Share of Si replaced by Al as a control on the lattice parameter c of SiO2 (P3_121)

Which share of Si replaced by Al gives SiO2 (P3_121) a lattice parameter c of 5.5205 Å, within 0.0030 Å, is the question here, and calculations with PBE in the unnamed code settle it. Runs are available at 0, 4.17, 8.33 and 16.67 % and at no other settings.

The first run, at 4.17 %, gives 5.5274 Å. This is too high, and a single run does not show which way to go, so a second run follows at 8.33 %. It gives 5.5537 Å.

The result moves away from the target. We turn to the other side, at 0 %, and obtain 5.5106 Å. Neither 0 % nor 4.17 % brings the result within the tolerance, although the target of 5.5205 Å lies between their values. The search therefore reports 4.17 % as the closest, with 5.5274 Å, and estimates from a straight line between the two that the target lies at about 2.5 %.